Picking a crystal by its net spin moment per atom: a look at sheets that contain vanadium

Here the goal is a net spin moment per atom of 0.26 μB, to within 0.01 μB, and the candidates are 12 sheets that contain vanadium. Using PBEsol in VASP, we calculate them one at a time. We can start from earlier results, which give the following values of density of states near the Fermi level for the candidates.

| candidate | DOS within 0.2 eV of the Fermi level (states/eV per atom) |
|---|---|
| V2CO2 | 0.77 |
| TaVSe2S2 | 0.53 |
| Hf2VSnS8 | 0.33 |
| VPtSe2S2 | 0.38 |
| Zr3VS8 | 0.36 |
| VFeTe2S2 | 0.45 |
| VSbP2Cl2 | 0.63 |
| VW2Se3S3 | 0.40 |
| V2SiO2 | 0.89 |
| V2GeO2 | 0.88 |
| Hf2V2Se5S3 | 0.34 |
| VBrO | 0.79 |

Among sheets that contain vanadium, a higher density of states near the Fermi level has mostly gone together with a larger net spin moment per atom in earlier results. That helps decide which candidate to try.

Our first calculation, for TaVSe2S2, gives 0.17 μB.

That falls short of the target, which points to a higher density of states near the Fermi level. The choice is VSbP2Cl2, with a density of states near the Fermi level of 0.63 states/eV per atom, and it comes out at 0.26 μB.

So this is the crystal we set out to find, and it took two runs to get there.